Which of 15 crystals that contain selenium has a Young's modulus of 49.3 GPa, within 0.8 GPa? We calculated the Young's modulus with MACE-MPA-0+D3(BJ) in MACE, one candidate at a time.

Earlier calculations give the formation energy of every candidate. These values are listed below.

| candidate | formation energy (eV/atom) |
|---|---|
| SbAsTe2Se (R3m) | -0.13 |
| NaSbTeSe (P2/m) | -0.56 |
| Al2TeSe (P-6m2) | -0.46 |
| GaInTeSe (P-6m2) | -0.38 |
| Sb2Te2Se (R3m) | -0.19 |
| MnBi2Te2Se2 (R-3m) | -0.31 |
| Ga2In2TeSe3 (P3m1) | -0.46 |
| Bi4Sb2Se3 (P-3m1) | -0.20 |
| In3Sb3Te4SeS4 (Cm) | -0.35 |
| Ga3InSe2S2 (P3m1) | -0.62 |
| Bi2Sb2Te4SeS (Cm) | -0.25 |
| GeSnSe4 (C2/m) | -0.30 |
| Zr2Se3S (P3m1) | -1.43 |
| In2SeS (P-1) | -0.55 |
| W2Mo2SeS7 (P3m1) | -0.93 |

We guided the choice by a trend seen in earlier results for crystals that contain selenium. Those with a higher formation energy mostly show a lower Young's modulus.

1. We began with Al2TeSe, which gives 38.8 GPa.
2. To raise the result, we chose Ga3InSe2S2, whose formation energy is lower (-0.62 eV/atom). This gives 56.3 GPa.
3. A straight line through the last two results puts the target at a formation energy of about -0.56 eV/atom. Of the remaining candidates, NaSbTeSe comes nearest (-0.56 eV/atom). It gives 49.1 GPa.

The result lies within the tolerance. This crystal is the one sought for a target of 49.3 GPa, found after three runs.